We have been determining, by calculation with PBEsol in SIESTA, which biaxial strain in the (0001) plane gives YAlGaInO6 (R3) a band gap of 2.830 eV to within 0.009 eV. The geometries entering these calculations come from an earlier relaxation with r2SCAN. The set of settings we were able to run comprises -0.5, 0, +0.5 and +1 % and nothing else.

The first run, at 0 %, gave 2.767 eV. That was lower than wanted, but one run could not show which way to go, so we probed at -0.5 % as well and found 2.825 eV. This lies within the tolerance, so the search ended here after two runs.